A survey of crystals that contain cobalt for a chosen density

Calculations with SevenNet at the SevenNet-0 level are applied to 14 crystals that contain cobalt, one at a time, to find a crystal whose density is 7.17 g/cm³ within 0.20 g/cm³. Each candidate's mean atomic mass, known from the outset, is collected in the table that follows.

| candidate | structure | mean atomic mass (u) |
|---|---|---|
| Al3Co2Rh | P-3m1 | 50 |
| GaCo4Bi | P-6m2 | 86 |
| BeFeCoSi | F-43m | 38 |
| CoW | R-3m | 121 |
| CoPtRu2Si8 | R-3m | 57 |
| Ta2CoO6 | P4_2/mnm | 57 |
| In2Co | I4/mmm | 96 |
| ZrCo6Si3Ge3 | P-6m2 | 57 |
| ZnCo2Ge | Heusler | 64 |
| RbCoF3 | P4/mmm | 40 |
| TiNbCo4 | F-43m | 63 |
| TiCoGe | P31m | 60 |
| BaCo2As2 | I4/mmm | 81 |
| Al3CoCu | P3m1 | 41 |

Among crystals that contain cobalt, earlier results indicate that a higher mean atomic mass mostly goes together with a higher density, which served as a guide in selecting the next candidate.

The first calculation, for In2Co, returns 8.49 g/cm³.

Too high a result leads next to GaCo4Bi, whose mean atomic mass of 86 u is lower, and the calculation gives 10.37 g/cm³.

Against expectation, GaCo4Bi takes the search further from the target, showing that the mean atomic mass does not account for everything. As the result exceeds the target, the search turns to a crystal with a lower mean atomic mass, namely CoPtRu2Si8 (57 u), and obtains 6.40 g/cm³.

A straight line through the last two results puts the target at a mean atomic mass of about 63 u. Of the remaining candidates, TiNbCo4 comes nearest with 63 u, and it gives 8.32 g/cm³.

Drawing a straight line through the two most recent results places the target at a mean atomic mass of roughly 59 u, which leads to TiCoGe (60 u) and a result of 7.20 g/cm³.

The crystal thus satisfies the requirement, and the search concluded after five runs.